# Search among crystals that contain sulfur for a chosen minimum direct gap

We searched 13 crystals that contain sulfur for one with a minimum direct gap of 2.47 eV, to within 0.10 eV. Candidates were calculated one after the other with G0W0@PBE in VASP 6.6.1. The geometries entering these calculations come from a prior relaxation with r2SCAN.

The mean atomic mass of every candidate is known in advance and is listed below.

```
candidate    structure  mean atomic mass (u)
Mg2ZnCdSeS3         Cm                  50.2
Li5PS4Cl2         Amm2                  22.1
PtS           P4_2/mmc                 113.6
SrCaS2          P4/mmm                  48.0
CdS          rock salt                  72.2
Zn2SeS           P-4m2                  60.4
KPH2SO3             Cm                  19.0
Mg2TeS          P4/mmm                  52.1
CaS          rock salt                  36.1
Tl2SnAs2S6         P-3                  79.1
SrCu2S2         I4/mmm                  55.8
Li2ScBiS4         C2/m                  49.5
MgHgS2             R3m                  72.3
```

The choice is guided by earlier results for crystals that contain sulfur: those with a higher mean atomic mass mostly have a smaller minimum direct gap. The search begins with SrCaS2. Its minimum direct gap is 4.11 eV. This is above the target, so we turned to MgHgS2, whose mean atomic mass of 72.3 u is higher. Its result is 1.50 eV. Fitting a straight line to the last two results gives a mean atomic mass of about 63.3 u for the target. The next candidate is Zn2SeS (60.4 u), the nearest one remaining, which gives 2.61 eV. This is too high, so the next candidate should have a higher mean atomic mass. We chose CdS, with a mean atomic mass of 72.2 u, which gives 2.43 eV. The search is complete: this is the crystal being looked for.